Screening films that contain tellurium for a target ionisation energy

We have 10 films that contain tellurium and want the one whose ionisation energy is 5.42 eV, give or take 0.04 eV. Each candidate is calculated separately with r2SCAN in GPAW. For each candidate, the band gap is known from earlier work. The table lists them.

| candidate | crystal structure | film | band gap (eV) |
|---|---|---|---|
| GaCuTe2(110) | I-42d | 6.4 Å | 0.56 |
| ZnTe(110) | zinc blende | 12.8 Å | 2.16 |
| ZnHgTeS(11-20) | P3m1 | 4.3 Å | 2.40 |
| Mg4HgTe5(100) | I-4 | 5.1 Å | 2.33 |
| Zn3Te2Se(11-20) | P3m1 | 8.5 Å | 2.22 |
| Cs2TeCl6(111) | Fm-3m | 12.1 Å | 2.97 |
| RuTe2(001) | Pa-3 | 6.4 Å | 0.59 |
| ZnHg2Te3(010) | Imm2 | 20.0 Å | 0.74 |
| MgHg2Te3(100) | I-4m2 | 9.2 Å | 1.37 |
| SnPbTe2(110) | P4/mmm | 6.4 Å | 1.00 |

Looking at earlier results for films that contain tellurium, the ones with a larger band gap mostly show a higher ionisation energy, so the band gap serves as a guide in the choice.

1. Starting with Cs2TeCl6(111), the result is 6.25 eV.
2. That is too high, so the next candidate should have a smaller band gap: MgHg2Te3(100), with 1.37 eV. It gives 5.45 eV.

So this crystal is the one, found after two runs.